**Biaxial strain in the (001) plane needed for a given mean nearest-neighbour distance in GaInSb2 (P-4m2)**

This search looks for the biaxial strain in the (001) plane at which the mean nearest-neighbour distance of GaInSb2 (P-4m2) comes to 2.673 Å, to within 0.001 Å. LDA calculations, run in VASP. Runs are possible only at -1, -0.5, 0, +0.5 and +1 %.

The starting run, at 0 %, yields 2.682 Å.

Current result: too high. Because stretching a crystal usually moves its atoms apart, -1 % is the setting to try next. The run gives 2.673 Å. This result is close enough to 2.673 Å, and the search ends.